The aim is to find the strain along [100] under uniaxial stress at which the mean nearest-neighbour distance of SmZnSi (P4/nmm) reaches 2.7362 Å, within 0.0030 Å. Calculations with PBE in VASP 6.6.1 are used to answer this. Because the runs were restricted to -4.5, -3, -1.5 and 0 %, intermediate settings are not considered here.

At 0 %, the initial calculation yields 2.7728 Å. It is known that stretching a crystal usually moves its atoms apart. With the current value too high, the search therefore continues at -1.5 %, where the result is 2.7536 Å. According to a linear estimate from the last two runs, the target lies at about -2.9 %. A run at the nearest available setting, -3 %, gives 2.7353 Å. This lies within the tolerance, and the search ends.